We want a crystal with an elastic constant C11 of 207.14 GPa, within 5.00 GPa, from a list of 8 crystals of space group P-3m1. Method: PET-MAD-S 1.6, program: UPET, one candidate per run. The table below gives the volume per atom of each candidate, taken from earlier calculations.

| candidate | volume per atom (Å³) |
|---|---|
| KInBr2 | 36.304 |
| SrCa2F6 | 14.407 |
| Si2C | 13.111 |
| MgPb2F6 | 15.079 |
| Rb2LiRhBr6 | 29.951 |
| Sr3SeS2 | 28.667 |
| SiGe | 21.418 |
| CdPb2S3 | 24.395 |

Among crystals of space group P-3m1, a larger volume per atom mostly goes with a lower elastic constant C11 in earlier results. We use that to guide the choice.

Run 1 is SiGe, and the elastic constant C11 comes out as 148.56 GPa.

Too low, so we chose Si2C, with a smaller volume per atom of 13.111 Å³. It gives 210.58 GPa.

This is the crystal we were looking for, found after two runs.